The question here is which of 11 crystals of space group Pmn2_1 reaches a minimum optical phonon frequency of 48.1 cm⁻¹, within 5.0 cm⁻¹. Candidates are calculated one after the other with PET-OMAD-S, using UPET 0.3.1. For every candidate, the mean atomic mass is already known. It is given in the following table.

| candidate | mean atomic mass (u) |
|---|---|
| Pt2SiGe | 122.7 |
| HfAlN | 73.2 |
| ScTaB2 | 61.9 |
| ZrPtSi2 | 85.6 |
| TiPtSi2 | 74.8 |
| LiCuI2 | 81.1 |
| HfPtSi2 | 107.4 |
| ZnHgSe2 | 106.0 |
| TaPtSi2 | 108.0 |
| Al2AsP | 40.0 |
| HfVB2 | 62.8 |

Among crystals of space group Pmn2_1, earlier results suggest that the minimum optical phonon frequency mostly falls as the mean atomic mass rises. The search uses this to choose the next candidate.

For the first candidate, ZrPtSi2, the calculation gives 101.6 cm⁻¹. That is above the target. The next candidate therefore has a higher mean atomic mass: TaPtSi2, at 108.0 u, which gives 51.1 cm⁻¹. It matches the target of 48.1 cm⁻¹, so the search ends here.